**Finding the right substitution energy among carbon-doped crystals that contain nitrogen**

This search goes through 9 carbon-doped crystals that contain nitrogen looking for a substitution energy of 4.1 eV (tolerance 0.1 eV). Each candidate is calculated on its own, using SevenNet-0+D3(BJ) in SevenNet.

From earlier calculations we already know the distance to the site's neighbours for every candidate. Here they are:

```
candidate,crystal structure,defect,mean distance to neighbours (Å)
Si5GeN8,Pm,"C-doped, cell of 42 atoms",1.747
ZnGeN2,R3m,"C-doped, cell of 28 atoms",1.982
BN,–,"C-doped, sheet, cell of 32 atoms",1.514
Al2Ga3InN6,Cm,"C-doped, cell of 24 atoms",2.030
Al5GaN6,P31m,"C-doped, cell of 36 atoms",1.932
AlGa3P2N2,P3m1,"C-doped, cell of 32 atoms",2.035
Si3Ge3N8,Pm,"C-doped, cell of 28 atoms",1.762
Sc2AlN3,P-3m1,"C-doped, cell of 24 atoms",2.191
ScAlInN3,P3m1,"C-doped, cell of 48 atoms",2.235
```

For carbon-doped crystals that contain nitrogen, past results show distance to the site's neighbours and substitution energy mostly moving in opposite directions: a larger distance to the site's neighbours, a lower substitution energy. That steers the search. C-doped Sc2AlN3 goes first and gives 3.3 eV. That falls short. Trying a smaller distance to the site's neighbours with C-doped ZnGeN2 (1.982 Å) gives 1.7 eV. The result for C-doped ZnGeN2 goes against the guide, so there is more at play than distance to the site's neighbours. We keep going. Since the value is too low, the next candidate should have a smaller distance to the site's neighbours. I take C-doped BN (1.514 Å), which yields 4.1 eV. C-doped BN meets the target with 4.1 eV, after three runs.